Using PBEsol in GPAW 26.7.0, we vary the biaxial strain in the (100) plane for CsSrCl3 (Cmcm) until its band gap comes to 5.343 eV, within 0.004 eV. Keep in mind that runs can be done only at -0.75, 0, +0.75 and +1.5 %.

The first run, at 0 %, gives 5.331 eV. The result lies too low. A single run shows no direction, so we add one at +1.5 %, giving 5.224 eV.

This step went in the wrong direction, so the next run is at -0.75 %, on the other side. The result is 5.341 eV. The result lies within the tolerance, and the search is done after three runs.